To find an ionisation energy of 6.3 eV within 0.1 eV among 9 films that contain gallium, the candidates are calculated one by one with HISS in the unnamed plane-wave code. Structural relaxation preceded these calculations and was performed with HSE06.

Earlier calculations give the band gap of each candidate, listed in the following table.

```
candidate	crystal structure	film	band gap (eV)
SrAlGaSe4(100)	P4/nbm	3.8 Å	3.72
Ga2GeTe(110)	I-42d	16.8 Å	1.32
Zn2GaNO2(100)	Cmc2_1	14.4 Å	3.59
Ga2O3(100)	Pbcn	7.4 Å	5.15
Al2Ga3SbP4(11-20)	R3m	5.9 Å	0.92
GaBiO3(001)	Pcca	14.9 Å	3.55
Ga2In2Te5S(010)	Cm	4.2 Å	2.28
RbGaSbH(11-20)	P3m1	10.9 Å	2.11
GaAg2BS4(100)	I-4	11.0 Å	2.54
```

The choice of candidates is guided by earlier results for films that contain gallium, in which a larger band gap mostly coincides with a higher ionisation energy.

First, Ga2O3(100) is calculated, giving an ionisation energy of 8.1 eV.

Too high a value calls for a smaller band gap, so GaAg2BS4(100) (2.54 eV) follows. It gives 6.6 eV.

A straight line through the previous two results reaches the target at a band gap of about 2.02 eV. Calculating RbGaSbH(11-20), the closest remaining candidate at 2.11 eV, gives 4.5 eV.

The last two results, joined by a straight line, point to a band gap of about 2.48 eV. Ga2In2Te5S(010), with 2.28 eV, is the closest remaining candidate and gives 6.4 eV.

This crystal fulfils the condition, which concludes the search.